The biaxial strain in the (001) plane at which the density of Hf3Si3N8 (C2) equals 7.518 g/cm³ within 0.010 g/cm³ is sought. Calculations are carried out with r2SCAN in VASP 6.6.1. Runs are possible at the following settings only: -0.5, 0, +0.5 and +1 %.

A first calculation at 0 % yields 7.485 g/cm³. Because stretching a crystal usually lowers its density and the current value is too low, -0.5 % is chosen for the next run. It yields 7.539 g/cm³. The target of 7.518 g/cm³ is bracketed by the results for -0.5 % and 0 %, two adjacent settings, and no further setting can be tried. Since neither result is within the tolerance, the search is ended without a match. The closest result, 7.539 g/cm³, belongs to -0.5 %. Interpolating linearly gives about -0.31 % for the target.